To settle which biaxial strain in the (001) plane yields a mean nearest-neighbour distance of 2.4392 Å for AlAs (zinc blende), within 0.0010 Å, a series of r2SCAN calculations was run in VASP 6.6.1. Because runs can only be performed at -2.25, -1.5, -0.75 and 0 %, the question comes down to choosing among these settings.

To begin with, a run at 0 % gives 2.4581 Å. It is known that stretching a crystal usually moves its atoms apart. Since the value found so far is too high, the search shifts accordingly to -0.75 %, where the result is 2.4516 Å. Fitting a straight line to the last two points puts the target near -2.18 %. At -2.25 %, the nearest setting available, the result is 2.4388 Å. That is within the tolerance, so the search ends there, after three runs.